Finding the biaxial strain in the (100) plane that gives Al5Ga3N8 (P-4) a target volume per atom

Runs with PBE+D4 in CP2K are used to find the biaxial strain in the (100) plane at which the volume per atom of Al5Ga3N8 (P-4) equals 10.402 Å³ within 0.020 Å³. Calculations are available only at the following settings: -3.6, -2.4, -1.2 and 0 %.

The first run, at -2.4 %, gives 10.549 Å³. The value so far is too high. Since stretching a crystal usually gives it more volume, the next run moves to -3.6 %, which gives 10.405 Å³. This lies within the tolerance of the target, so the search ends after two runs.